This study searches for the pressure that brings the density of LaB6 (Pm-3m) to 4.840 g/cm³, to within 0.010 g/cm³, using PBEsol calculations in SIESTA. Only the settings 0, 2.5, 5 and 10 GPa were available for the runs.

We start at 2.5 GPa, where the calculation yields 4.781 g/cm³. At this point the result is too low. It is known that pressure raises the density. This points the search toward 10 GPa, where the value is 4.971 g/cm³.

A straight line through the last two runs reaches the target at about 4.8 GPa. The nearest available setting is 5 GPa, which gives 4.845 g/cm³. The value is close enough to the target, and the search ends after three runs.

Each run mentioned above appears in the table that follows, in the order in which it was performed.

\begin{tabular}{lr}
\hline
pressure (GPa) & density (g/cm³) \\
\hline
2.5 & 4.781 \\
10 & 4.971 \\
5 & 4.845 \\
\hline
\end{tabular}